# A target elastic constant C11 among crystals of space group P3m1

Which of 11 crystals of space group P3m1 has an elastic constant C11 of 52.0 GPa, within 10.0 GPa? The elastic constant C11 is calculated with SevenNet-0 in SevenNet 0.13.0, one candidate at a time. The mean nearest-neighbour distance of every candidate is known from previous calculations. Here they are.

| candidate | mean nearest-neighbour distance (Å) |
|---|---|
| ZrHfSnS6 | 2.67 |
| Ga3SbP2 | 2.41 |
| CoNi2Pt2Si4 | 2.31 |
| Li6AlIn5 | 2.90 |
| TiSi3C4 | 1.91 |
| CoNiRh | 2.51 |
| Ga3SbAs2 | 2.51 |
| Co6Ni5Ru3 | 2.49 |
| Si7GeC8 | 1.90 |
| Mg3Se2S | 2.53 |
| PdPtSbI | 2.77 |

Among crystals of space group P3m1, a larger mean nearest-neighbour distance usually goes with a lower elastic constant C11. The search uses this as a guide.

The search opens with Ga3SbP2. Its elastic constant C11 is 88.8 GPa. This is above the target. A candidate with a larger mean nearest-neighbour distance should help, and Co6Ni5Ru3 has one, at 2.49 Å. Its result is 299.5 GPa. The guide misleads here. The result for Co6Ni5Ru3 moved away from the target, showing that the mean nearest-neighbour distance is not everything. We keep going. To bring the result down, a candidate with a larger mean nearest-neighbour distance is needed. The next calculation is for Li6AlIn5, with a mean nearest-neighbour distance of 2.90 Å, and gives 47.0 GPa. That result is close enough to the target of 52.0 GPa. The search ends with this crystal.